## Controlling the volume per atom of Cr2Mo4CN5 (P3m1) by biaxial strain in the (0001) plane

Calculations with SevenNet-0 in SevenNet 0.13.0 serve to find the biaxial strain in the (0001) plane that brings the volume per atom of Cr2Mo4CN5 (P3m1) to 9.467 Å³, to within 0.020 Å³. Calculations are available only at -3.6, -2.4, -1.2 and 0 %, so the answer must be chosen from these settings.

A first calculation at -3.6 % yields 9.310 Å³. Because stretching a crystal usually gives it more volume, a value that is too low calls for a move to -2.4 %. That setting gives 9.480 Å³. This agrees with the target of 9.467 Å³ within the tolerance, so the search ends after two runs. Interpolation between the runs puts the exact value of 9.467 Å³ at about -2.49 %.